## Finding the biaxial strain in the (110) plane at which ZrO2 (P4_2/nmc) reaches a target volume per atom

We want the biaxial strain in the (110) plane at which ZrO2 (P4_2/nmc) has a volume per atom of 11.352 Å³, give or take 0.020 Å³. To find it we run PBEsol calculations with Quantum ESPRESSO. Keep in mind, though, that runs are possible at -0.75, 0, +0.75 and +1.5 % and nowhere in between.

Our opening run at 0 % yields 11.089 Å³.

The value so far is too low, and since stretching a crystal usually gives it more volume, the next setting to try is +0.75 %, which gives 11.223 Å³.

Following a straight line through the last two results lands us near +1.47 %. Running at the closest setting, +1.5 %, we get 11.354 Å³.

So we have hit the target of 11.352 Å³ within the tolerance, and it took three runs in total.